Goal: an effective electron mass of 0.39 mₑ, within 0.01 mₑ. Candidates: 9 crystals of space group R-3m that contain nitrogen. Method: PBE in Quantum ESPRESSO 7.5, one candidate per run.

We already have the minimum direct gap of each candidate from earlier calculations. They are listed below.

```
candidate   minimum direct gap (eV)
MgCN2                          4.64
ZnSiN2                         2.72
Sc3Al4InN8                     1.44
SrCN2                          4.19
Sc4InN5                        1.43
Ti3Si3N8                       1.47
CaCN2                          4.37
YAlN2                          2.14
MgGeN2                         2.68
```

Among crystals of space group R-3m that contain nitrogen, earlier results link minimum direct gap and effective electron mass. A larger minimum direct gap mostly means a larger effective electron mass. We pick candidates on that basis.

The first candidate is CaCN2. Its effective electron mass comes out as 0.62 mₑ.

Too high. Next is ZnSiN2, whose minimum direct gap is smaller (2.72 eV). The result is 0.43 mₑ.

A linear estimate from the last two results gives a minimum direct gap of about 2.37 eV. The closest remaining candidate is YAlN2 (2.14 eV). Its result is 0.33 mₑ.

From the last two results, a straight line points to a minimum direct gap near 2.49 eV. MgGeN2 is nearest among the rest, at 2.68 eV. It gives 0.39 mₑ.

The result for MgGeN2 is 0.39 mₑ. This meets the target of 0.39 mₑ. The search took four runs.